Search among 10 crystals of four elements for a longitudinal speed of sound of 6.11 km/s within 0.20 km/s, calculating one candidate at a time with SevenNet-l3i5 in SevenNet 0.13.0. Earlier calculations give the mean nearest-neighbour distance of each candidate:

<table>
<tr><th>candidate</th><th>structure</th><th>mean nearest-neighbour distance (Å)</th></tr>
<tr><td>TiAlPtW</td><td>P4mm</td><td>2.6879</td></tr>
<tr><td>BaNa2CdSb2</td><td>Pmc2_1</td><td>3.1545</td></tr>
<tr><td>TiMn2SnO6</td><td>R3</td><td>2.0169</td></tr>
<tr><td>Mg5ZnSi2O10</td><td>C2/m</td><td>1.8134</td></tr>
<tr><td>Hg4TeSeS2</td><td>Cm</td><td>2.6474</td></tr>
<tr><td>Cd7Te2Se2S3</td><td>Imm2</td><td>2.6457</td></tr>
<tr><td>In4SbAsP2</td><td>Pmm2</td><td>2.6505</td></tr>
<tr><td>NaHf2BiO6</td><td>Fm-3m</td><td>2.2252</td></tr>
<tr><td>YScInN3</td><td>P3m1</td><td>2.3451</td></tr>
<tr><td>MgZn2CdO4</td><td>P3m1</td><td>2.0172</td></tr>
</table>

For crystals of four elements, earlier results link a larger mean nearest-neighbour distance mostly to a lower longitudinal speed of sound, which guides the next choice.

Start with BaNa2CdSb2. Its longitudinal speed of sound is 2.65 km/s. That is too low, so the next candidate has a smaller mean nearest-neighbour distance: YScInN3, with 2.3451 Å. It gives 6.98 km/s. Linear estimate from the last two results: mean nearest-neighbour distance about 2.5077 Å. Closest remaining is Cd7Te2Se2S3, at 2.6457 Å, giving 3.50 km/s. For the wanted crystal, the search rule and the results so far give a mean nearest-neighbour distance between 2.3451 Å and 2.6457 Å. All untried candidates lie outside this range, so the search ends without a match. YScInN3 came closest, at 6.98 km/s.